At which pressure does the minimum direct gap of ScInN2 (R-3m) reach 4.45 eV, within 0.03 eV? Calculations with PBE0 in VASP answer this. The crystal structures were relaxed beforehand with PBEsol. Runs are possible only at 0, 4, 8 and 12 GPa.

First run: at 8 GPa, the value is 4.82 eV. The value is too high. With one point the direction is unclear. At 12 GPa, the second run gives 4.99 eV. By a linear estimate, the target lies at about −0.7 GPa. The next run is at 0 GPa, the nearest available setting. It yields 4.45 eV. This is close enough to the target of 4.45 eV. The search is complete.

The table below lists all runs in the order they were made.

| pressure (GPa) | minimum direct gap (eV) |
|---|---|
| 8 | 4.82 |
| 12 | 4.99 |
| 0 | 4.45 |